Using MACE 0.3.16 with MACE-MPA-0, 11 crystals that contain yttrium are screened one at a time for an elastic constant C11 of 226.3 GPa, within 9.0 GPa.

Below are the candidates with their volume per atom, obtained in earlier calculations.

| candidate | structure | volume per atom (Å³) |
|---|---|---|
| Y2Sc2GaN5 | R3m | 12.41 |
| YSc2Ga2N5 | R-3m | 11.35 |
| LiYCu4 | F-43m | 15.60 |
| Y2Pt2SbAs | R3m | 22.99 |
| LuYBiSb | R3m | 30.03 |
| YGa2 | P6/mmm | 21.16 |
| YFeNi3Cu | P-6m2 | 14.24 |
| YMg | CsCl type | 27.59 |
| YCd4SbS2O2 | P4/mmm | 21.97 |
| YZnPt | I4mm | 19.78 |
| Y3Zn2Cu | P4/mmm | 22.35 |

Guided by earlier results for crystals that contain yttrium, where a larger volume per atom mostly came with a lower elastic constant C11, the search picks candidates accordingly.

Starting with YCd4SbS2O2 gives an elastic constant C11 of 93.9 GPa. With the result too low, the search moves to YFeNi3Cu, whose volume per atom is 14.24 Å³, a smaller value. It yields 223.0 GPa. Target of 226.3 GPa met. This crystal is the one the search was after.